Calculations with r2SCAN in the unnamed code are made for one candidate at a time, to find which of 11 crystals of space group R-3 that contain selenium has a formation energy of -0.7158 eV/atom within 0.0400 eV/atom.

The candidates are listed below together with their volume per atom, taken from earlier calculations.

\begin{tabular}{lr}
\hline
candidate & volume per atom (Å³) \\
\hline
PdPt3Se8 & 19.8 \\
ZnGeSe3 & 23.4 \\
MgGeSe3 & 22.5 \\
AlGaSe3 & 21.1 \\
MgHfSe3 & 24.0 \\
MgSiSe3 & 21.3 \\
Pd3PtSe8 & 20.2 \\
GaInSe3 & 23.6 \\
MgTiSe3 & 22.2 \\
MgSnSe3 & 24.6 \\
TeSeO6 & 10.4 \\
\hline
\end{tabular}

Earlier results for crystals of space group R-3 that contain selenium show that a larger volume per atom mostly goes with a lower formation energy. This is used to guide the choice.

For Pd3PtSe8, taken first, the formation energy is found to be -0.2663 eV/atom. As the value is too high, MgHfSe3 is calculated next, its volume per atom being larger at 24.0 Å³. The result is -1.4614 eV/atom. A straight line through the last two results places the target at a volume per atom of about 21.6 Å³. Of the remaining candidates, MgSiSe3 comes nearest (21.3 Å³) and gives -0.7085 eV/atom. The target value of -0.7158 eV/atom is reached with this crystal, after three runs in total.